**Which of the crystals that contain molybdenum reaches the wanted volume per atom**

This section follows a search through 16 crystals that contain molybdenum for a volume per atom of 9.1 Å³, with a tolerance of 0.2 Å³, where each candidate was calculated in turn with SevenNet-0 in SevenNet 0.13.0.

The following table gives the known mean atomic mass of each candidate.

| candidate | structure | mean atomic mass (u) |
|---|---|---|
| NbPt2Mo5 | P-4m2 | 120.35 |
| WMoSi4 | P4/mmm | 65.36 |
| NbCo4Mo | F-43m | 70.76 |
| TaCo6Mo | P4/mmm | 78.81 |
| MoTeO6 | P4/mbm | 39.94 |
| MoSiGe | I4mm | 65.55 |
| Mo4N3 | I4/mmm | 60.83 |
| ZrNbMo2N4 | P4/mmm | 54.01 |
| MoB3 | R-3m | 32.09 |
| CrMoSi2 | P2_1 | 51.03 |
| Zr2MoN3 | P-3m1 | 53.40 |
| Al2Mo5 | R-3m | 76.24 |
| MoN | P6_3/mmc | 54.98 |
| La2WMoN6 | Pmm2 | 64.17 |
| RuWMo2 | Heusler | 119.20 |
| WMoC2 | P-6m2 | 75.95 |

Among crystals that contain molybdenum, a higher mean atomic mass has mostly gone along with a larger volume per atom in earlier results, which served as a guide in this search.

Starting with WMoC2, the calculation yields 10.5 Å³.

To bring the value down, the search moves to a lower mean atomic mass and takes Mo4N3 (60.83 u), which gives 11.3 Å³.

That Mo4N3 moves the result away from the target shows that the mean atomic mass is not the only factor at work, and the search carries on. Since the result lies above the target, the next candidate has a lower mean atomic mass. It is MoB3, at 32.09 u, and it gives 9.2 Å³.

With a result of 9.2 Å³, MoB3 meets the target of 9.1 Å³, and the search ends after three runs.